## Picking one of the crystals of space group Cmcm by its volume per atom

We want to find, among 12 crystals of space group Cmcm, one with a volume per atom of 13.96 Å³, give or take 0.70 Å³. I calculate the volume per atom with SevenNet-l3i5+D3(BJ) in SevenNet for one candidate after the other.

The table below gives the known mean atomic mass of each candidate.

```
candidate	mean atomic mass (u)
BaScIO2	68.2
MgGeO3	29.0
Na3ZrF8	26.0
Na3TiF8	22.4
AgBiTeCl2	103.1
AgBiSCl2	84.0
Ca4BiAsO	65.7
LiTaO3	47.2
LiBiSCl2	63.8
CuBiSCl2	75.1
CsSrCl3	65.4
MgTi2O5	25.0
```

What helps here is that, for crystals of space group Cmcm, earlier results show a higher mean atomic mass mostly going with a larger volume per atom. I picked candidates on that basis.

1. I started with AgBiSCl2, which gave 23.55 Å³.
2. That is too high, so the next candidate has a lower mean atomic mass: LiTaO3, with 47.2 u. It gave 14.19 Å³.

Since that is close enough to 13.96 Å³, this crystal is the one the search was meant to find, and the search ends after two runs.